Calculations with PBE+D3(BJ) in VASP are made for one candidate at a time to find which of 10 crystals that contain tin has a formation energy of -0.55 eV/atom to within 0.02 eV/atom.

The candidates and their mean nearest-neighbour distances, as obtained in earlier calculations, are listed here.

```
candidate,structure,mean nearest-neighbour distance (Å)
Sn5SeS9,Cm,2.586
SnSO,P4/nmm,2.397
ReSnS4,P2_1/m,2.450
ZnSnS2,Cm,2.408
W2Sn2Se7S,Pm,2.545
SnSe2,CdI2 type,2.731
GeSn3Se6S2,P-3m1,2.657
Sn3Se5S,R3,2.671
HfSnSe2S2,P-3m1,2.626
SnSeS,P1,2.626
```

The choice of candidates follows a trend seen earlier for crystals that contain tin. Where the mean nearest-neighbour distance is larger, the formation energy is mostly higher as well.

1. Run 1: ReSnS4, -0.43 eV/atom.
2. Too high. Moving to a smaller mean nearest-neighbour distance, SnSO (2.397 Å) is calculated and yields -0.76 eV/atom.
3. A straight line through the two latest points meets the target near a mean nearest-neighbour distance of 2.431 Å, so ZnSnS2 (2.408 Å) is chosen. Result: -0.55 eV/atom.

This crystal meets the target, and no further candidates need to be checked.